Here we search for the biaxial strain in the (0001) plane that gives Zn2GeSnO6 (R3) a density of 6.424 g/cm³, with a tolerance of 0.010 g/cm³, by running PBE calculations in the unnamed code. Runs are available at -1.5, -0.75, 0, +0.75 and +1.5 % and at no other settings.

We start at +1.5 % and get 6.315 g/cm³. The value so far is too low. We know that stretching a crystal usually lowers its density, so the next setting to try is +0.75 %. It gives 6.371 g/cm³. The straight line through our last two points crosses the target near +0.04 %. Running at 0 %, the closest setting, gives 6.427 g/cm³. This lies within the tolerance, so we are done.